**Minimum direct gap among sheets that contain platinum**

We search 9 sheets that contain platinum for a minimum direct gap of 1.84 eV, within 0.05 eV. The calculations use PBEsol in GPAW. One candidate is done at a time. From earlier calculations, the mean nearest-neighbour distance is known for every candidate. It is listed below.

```
candidate,mean nearest-neighbour distance (Å)
HfPtSe4,2.56
Pt2SnS6,2.40
Pt3SnS8,2.40
Pt2SnTeSe3S2,2.48
Pt4SnSe10,2.51
Pt3SnSe8,2.52
Pt2SnTe6,2.70
PtAsF,2.33
Pt2SnSe6,2.52
```

In sheets that contain platinum, the minimum direct gap is mostly smaller where the mean nearest-neighbour distance is larger. Earlier results show this, and we use it to choose. The search begins with Pt2SnSe6, whose minimum direct gap is 1.31 eV. The value falls short. The choice moves to a smaller mean nearest-neighbour distance: Pt2SnS6, at 2.40 Å. It gives 1.82 eV. This is the crystal that was sought.